Our aim is to find the pressure at which ZnBeS2 (P-4m2) has a density of 3.638 g/cm³, within 0.020 g/cm³. To this end we carry out a series of PBEsol calculations in Quantum ESPRESSO. We should keep in mind that runs are possible only at 0, 1.5, 3 and 6 GPa.

At 0 GPa, the first calculation gives a value of 3.475 g/cm³.

We know that pressure raises the density. With the current value too low, this points us toward 1.5 GPa, and the run there gives 3.533 g/cm³.

A linear estimate from the last two runs places the target near 4.2 GPa. The nearest setting we can use is 3 GPa, and there the calculation gives 3.588 g/cm³.

The direction was right and the step too short, so we continue to 6 GPa and find 3.691 g/cm³.

No available setting meets the target of 3.638 g/cm³. It lies between the results for 3 GPa and 6 GPa, which are neighbours, but both miss the tolerance. Of these, 3 GPa comes closest with 3.588 g/cm³, and linear interpolation places the target at about 4.5 GPa.